Goal: find the share of Cl replaced by Br that brings the lattice parameter b of Cs2SnI3Cl3 (Fmm2) to 11.5299 Å within 0.0090 Å, using PBE calculations in the unnamed code. I can run the calculation at 0, 33.3, 66.7 and 100 % and at no other setting.

My first setting was 100 %, which gives 11.7128 Å. The first run was at the end of the setting range, and its value was too high. With only one direction left, I moved to 66.7 %, which gave 11.7085 Å. Closer, but still short of the target. Going further, to 33.3 %, gives 11.6200 Å. The direction was right, but the step was too short. The next run is at 0 %, with 11.5281 Å. This is close enough to the target of 11.5299 Å, and the search ends after four runs. An interpolation between the runs puts the exact value of 11.5299 Å at about 0.7 %.